Target: a basal-plane Drude plasma energy of 7.48 eV for Cd (hcp), within 0.01 eV. The strain along [0001] under uniaxial stress is varied, and each run is calculated with PBEsol in SIESTA 5.4.2. Only the settings -0.8, 0, +0.8 and +1.6 % are accessible to the calculations.

The first run, at 0 %, gives 7.54 eV.

Too high, and the direction is not yet known. A probe at -0.8 % gives 7.48 eV.

This satisfies the target within tolerance, and the search ends.